Selecting a crystal by band gap from crystals of space group P3m1

This search looks for a crystal with a band gap of 0.6 eV, within 0.1 eV, among 11 crystals of space group P3m1. Each candidate in turn gets a GLLB-SC calculation in GPAW. All calculations use structures relaxed beforehand with PBE.

For all candidates, the mean atomic mass is available beforehand, as listed below.

<table>
<tr><th>candidate</th><th>mean atomic mass (u)</th></tr>
<tr><td>GaInAsP</td><td>72.6</td></tr>
<tr><td>BeCd2TeSe2</td><td>86.6</td></tr>
<tr><td>MgCd2SeS2</td><td>65.4</td></tr>
<tr><td>Al6SbAs5</td><td>54.9</td></tr>
<tr><td>MgZn2O3</td><td>33.8</td></tr>
<tr><td>AlGa2Sb3</td><td>88.6</td></tr>
<tr><td>Zn3CdSe2S2</td><td>66.3</td></tr>
<tr><td>ZrSiC2</td><td>35.8</td></tr>
<tr><td>Ga3AlAs4</td><td>67.0</td></tr>
<tr><td>Al5GaN6</td><td>24.1</td></tr>
<tr><td>Cd5PbSe6</td><td>103.6</td></tr>
</table>

The search draws on earlier results for crystals of space group P3m1, which show that a higher mean atomic mass mostly comes with a smaller band gap. First, we calculate Al6SbAs5 and obtain 1.3 eV. Since the value is too high, the next choice is Ga3AlAs4, with a higher mean atomic mass of 67.0 u. The calculation returns 0.8 eV. From a straight line through the two latest points, the target lies at a mean atomic mass of about 71.8 u. Among the rest, GaInAsP with 72.6 u is closest. It returns 0.6 eV. This crystal matches the target of 0.6 eV, so no further candidate is needed.